## Finding the strain along [0001] under uniaxial stress at which Ga2GeTe4 (R-3m) reaches a chosen density

For Ga2GeTe4 (R-3m), the question is what strain along [0001] under uniaxial stress gives a density of 6.356 g/cm³, within 0.009 g/cm³. Runs at different settings were calculated in VASP with rev-vdW-DF2. It should be kept in mind that runs are possible only at -1.5, 0, +1.5 and +3 %.

The value at 0 %, the first setting tried, is 6.300 g/cm³.

The current result is too low. From physics it is known that stretching a crystal usually lowers its density. Following this, the next run used −1.5 % and gave 6.353 g/cm³. This is within the tolerance of the target, so the search ends here.